At which biaxial strain in the (001) plane does the volume per atom of ZnSe (zinc blende) come to 22.35 Å³, within 0.04 Å³? This was determined from Stillinger-Weber calculations performed in LAMMPS. Runs are available at -2, -1, 0, +1 and +2 % and at no other settings.

At 0 %, the initial run gave a value of 22.77 Å³. It is known that stretching a crystal usually gives it more volume. With the current value too high, the search moved to -1 %, where the result was 22.55 Å³. The last two results, joined by a straight line, point to about -1.9 %. A calculation at the nearest available setting, -2 %, gave 22.33 Å³. The result is within the tolerance, and no further runs were needed. In total the search took three runs.